The aim here is to find the pressure at which Ag (fcc) attains a transverse speed of sound of 2.12 km/s, to within 0.01 km/s. The answer comes from calculations with PET-OMAD-S, run in UPET. Calculations are available only at the following settings: 0, 3, 6 and 9 GPa.

At 0 GPa, the starting point, the calculation returns 1.94 km/s. With the extreme setting of the first run giving too low a result, every remaining candidate lay on a single side of it. Of these, 3 GPa was tried next, and the calculation returned 2.02 km/s.

A straight line through the last two runs reaches the target at about 6.8 GPa. The nearest available setting is 6 GPa, which gives 2.07 km/s. A straight line through the previous two results meets the target at approximately 9.0 GPa. Running at the nearest available setting, 9 GPa, gives 2.12 km/s. The result falls within the tolerance, which concludes the search.